For SiSn (wurtzite), I searched for the biaxial strain in the (0001) plane that brings the maximum zone-centre phonon frequency without LO shift to 329.9 cm⁻¹ ± 0.7 cm⁻¹. All runs used PBEsol in VASP. My runs are restricted to a fixed set of settings, namely 0, +0.75, +1.5 and +2.25 %.

I started at 0 % and obtained 343.7 cm⁻¹.
Because the first result was too high at the extreme setting, only one side of the range is left to search. I took +0.75 % next and obtained 336.1 cm⁻¹.
A straight line through the last two runs reaches the target at about +1.36 %. The nearest available setting is +1.5 %, which gave 333.1 cm⁻¹.
The linear estimate from the two latest runs is +2.30 %. Taking the nearest setting, +2.25 %, I obtained 329.9 cm⁻¹.
The result lies within the tolerance of the target, so no further runs are needed.